The search described below seeks the biaxial strain in the (001) plane at which MnCoNi3Pd3 (P-4m2) has a volume per atom of 12.34 Å³, within 0.01 Å³, with every run done with PBEsol in VASP. Runs are available at -0.5, 0, +0.5 and +1 % and at no other settings, which means the setting in question can only be one of these.

A first calculation at 0 % yields 12.39 Å³.

It is known that stretching a crystal usually gives it more volume. With the current value too high, this pointed the search toward -0.5 %, and the run there gave 12.34 Å³. Since the value is within the tolerance, the search ends at this run, having used two runs in total.